### The strain along [010] under uniaxial stress at which Ta2WCN2 (Amm2) reaches the wanted volume per atom

Our aim was to tune the strain along [010] under uniaxial stress until the volume per atom of Ta2WCN2 (Amm2) came within 0.02 Å³ of 11.54 Å³. All runs were done in VASP with PBE. Only the settings -3, -1.5, 0, +1.5 and +3 % were possible for the runs.

At −3 %, the result is 11.37 Å³.

So far the value is too low. We know that stretching a crystal usually gives it more volume, so the next step was 0 %, which gave 11.53 Å³.

This is close enough to 11.54 Å³, and we are done after two runs.